**Target minimum direct gap: a search among crystals that contain silicon**

This memo tracks a search through 14 crystals that contain silicon for a minimum direct gap of 1.16 eV, within 0.20 eV. Each candidate is run separately with LAK in VASP. Structural relaxation was done separately and earlier, with LDA.

Each candidate's mean atomic mass is known beforehand and is listed here.

```
candidate          mean atomic mass (u)
Si3N4 (Fd-3m)                     20.04
SiGe5N8 (Pm)                      35.95
HfSiC2 (Cm)                       57.65
CaZnSi2O6 (C2/c)                  25.76
CaCdSi2O6 (C2/c)                  30.47
ScTaSi2O8 (I-4m2)                 34.17
Si4SnC5 (R3m)                     29.11
Si3GeO8 (C2)                      23.74
HfSiGePbO8 (P-1)                  51.20
SiGeSn2O8 (Cmm2)                  38.84
LuTaSi2O8 (I-4m2)                 45.01
SiGe3 (R3m)                       61.49
ZrSi3O8 (Cmmm)                    25.29
TaAlSi2O8 (I-4m2)                 32.67
```

Earlier work on crystals that contain silicon gives a useful rule of thumb: higher mean atomic mass, mostly smaller minimum direct gap. That is what steers the next pick.

The first candidate is Si3N4, and its minimum direct gap comes out at 4.50 eV.

That is too high, so we move to a crystal with a higher mean atomic mass: HfSiGePbO8, at 51.20 u. It gives 2.02 eV.

Too high. Next is HfSiC2, whose mean atomic mass is higher at 57.65 u, and it gives 1.28 eV.

So this is the one, and the search ends here.